The task is to find the strain along [111] under uniaxial stress at which the mean nearest-neighbour distance of HgTe (zinc blende) reaches 2.881 Å, within 0.001 Å. We answer this with rev-vdW-DF2 calculations in CP2K. The available settings are -1, 0, +1 and +2 %. Nothing in between can be computed.

At 0 %, our first calculation gives 2.888 Å.

The result so far is too high. Since stretching a crystal usually moves its atoms apart, the next run uses −1 %, which gives 2.881 Å.

The run at −1 % gives 2.881 Å, which is within tolerance. The search took two runs.